The question here is at which biaxial strain in its plane the maximum zone-centre phonon frequency without LO shift of ScTeCl (single layer) reaches 279.89 cm⁻¹, within 1.00 cm⁻¹. Calculations with PBEsol in SIESTA 5.4.2 are used to answer it. Only the settings 0, +1, +2 and +3 % were available for the runs.

With 0 % as the first setting, the result is 298.70 cm⁻¹.

A value that is too high at an end of the range leaves just one direction to go. So the search moves to +1 %. This run gives 292.83 cm⁻¹.

A straight line through the last two runs reaches the target at about +3.2 %. The nearest available setting is +3 %, and it gives 279.68 cm⁻¹.

This is within the tolerance, so the search ends here.

Gathered here, in order of execution, are all the runs discussed in the preceding paragraphs.

```
strain (%)  max. phonon at Γ, no LO shift (cm⁻¹)
0                                         298.70
1                                         292.83
3                                         279.68
```